Tuning the mean nearest-neighbour distance of Zn3CdSe2S2 (Cmm2) by share of Zn replaced by Mg

The mean nearest-neighbour distance of Zn3CdSe2S2 (Cmm2) is to be brought to 2.41 Å, within 0.01 Å, by choosing the share of Zn replaced by Mg. The calculations use Quantum ESPRESSO with PBEsol. Calculations can be done at 0, 33.3, 66.7 and 100 % and at no other setting.

Starting at 0 %, the result is 2.39 Å. A value that is too low at the outermost setting leaves a single direction open. The search therefore continues with 66.7 % and obtains 2.43 Å. By a linear estimate from the last two runs, the target lies at about 33 %. The next run is at 33.3 %, the nearest available setting, and gives 2.41 Å. This agrees with 2.41 Å to within the tolerance, and the search is complete.